Matching a required density of states near the Fermi level within a set of crystals that contain niobium

This record addresses the following question: which of 9 crystals that contain niobium has a density of states near the Fermi level of 0.644 states/eV per atom, within 0.030 states/eV per atom? The density of states near the Fermi level is calculated for one candidate at a time with PBEsol in Quantum ESPRESSO. For reference, the mean nearest-neighbour distances of the candidates, taken from earlier calculations, are as follows.

```json
[
  {"candidate": "Nb4Se3", "structure": "R-3m", "mean nearest-neighbour distance (Å)": 2.65},
  {"candidate": "NbMoSiC", "structure": "P3m1", "mean nearest-neighbour distance (Å)": 2.29},
  {"candidate": "Li2NbSe2", "structure": "P-4m2", "mean nearest-neighbour distance (Å)": 2.55},
  {"candidate": "ZrNb2N3", "structure": "I4/mmm", "mean nearest-neighbour distance (Å)": 2.18},
  {"candidate": "Ta2NbC3", "structure": "Immm", "mean nearest-neighbour distance (Å)": 2.21},
  {"candidate": "Sr2TiNbO6", "structure": "Fm-3m", "mean nearest-neighbour distance (Å)": 2.13},
  {"candidate": "Zr2HfNbN4", "structure": "R3m", "mean nearest-neighbour distance (Å)": 2.23},
  {"candidate": "Nb3In", "structure": "Pm-3n", "mean nearest-neighbour distance (Å)": 2.71},
  {"candidate": "Li2NbOsO6", "structure": "R-3", "mean nearest-neighbour distance (Å)": 1.95}
]
```

Earlier results for crystals that contain niobium show that those with a larger mean nearest-neighbour distance mostly have a higher density of states near the Fermi level. This guides the choice of the next candidate.

1. Ta2NbC3 is taken first. Its density of states near the Fermi level comes out as 0.314 states/eV per atom.
2. Since the result is below target, Li2NbSe2 is chosen for its larger mean nearest-neighbour distance of 2.55 Å. It gives 1.056 states/eV per atom.
3. The straight line through the two most recent results reaches the target at a mean nearest-neighbour distance of about 2.36 Å. NbMoSiC, whose mean nearest-neighbour distance of 2.29 Å is nearest, yields 0.695 states/eV per atom.
4. On a straight line through the last two points, the target corresponds to a mean nearest-neighbour distance of approximately 2.25 Å. The nearest remaining crystal, Zr2HfNbN4 (2.23 Å), gives 0.365 states/eV per atom.

The search closes here without a result. According to the results collected and the rule used to guide the search, a crystal meeting the aim would have a mean nearest-neighbour distance from 2.23 Å to 2.29 Å, and no untried candidate lies in this range. The closest approach, 0.695 states/eV per atom, belongs to NbMoSiC.